One candidate at a time, PBEsol runs in VASP look for a crystal among 12 sheets that contain tungsten with a work function of 7.11 eV, within 0.04 eV. The table lists the mean nearest-neighbour distance of each candidate, as known from earlier calculations.

| candidate | mean nearest-neighbour distance (Å) |
|---|---|
| ZrWS4 | 2.4458 |
| HfWTe4 | 2.7647 |
| NbWTe2Se2 | 2.6045 |
| Pt2WO6 | 2.0074 |
| ReW2MoO8 | 2.0284 |
| Zr2HfWSe8 | 2.5974 |
| NbWMoSe6 | 2.5334 |
| ZrWSe4 | 2.5771 |
| WMoTe2S2 | 2.5028 |
| NbW2Se3S3 | 2.4492 |
| CrWGe2Te6 | 2.6001 |
| WMoS4 | 2.3938 |

Among sheets that contain tungsten, those whose mean nearest-neighbour distance is larger have mostly shown a smaller work function in earlier results. The search uses this as a guide.

The search starts with HfWTe4, which gives 4.51 eV. The result is too low. Next comes Pt2WO6, whose mean nearest-neighbour distance is smaller (2.0074 Å). It gives 7.10 eV. The result meets the target of 7.11 eV, which ends the search with this crystal.